Target: a mean nearest-neighbour distance of 3.3522 Å for NaBi (P4/mmm), tolerance 0.0030 Å. Variable: pressure. Calculations: PBEsol in VASP. Runs are available only at the following settings: 0, 0.5, 1 and 1.5 GPa.

Starting at 1.5 GPa, the calculation gives 3.3461 Å. Value so far: too low. Known behaviour: pressure usually brings the atoms closer together. Next setting: 1 GPa, result 3.3629 Å. The results for the adjacent settings 1 GPa and 1.5 GPa enclose 3.3522 Å, yet each lies outside the tolerance. The closest result belongs to 1.5 GPa and amounts to 3.3461 Å. Joining the two results by a straight line gives an estimate of about 1.32 GPa for the target.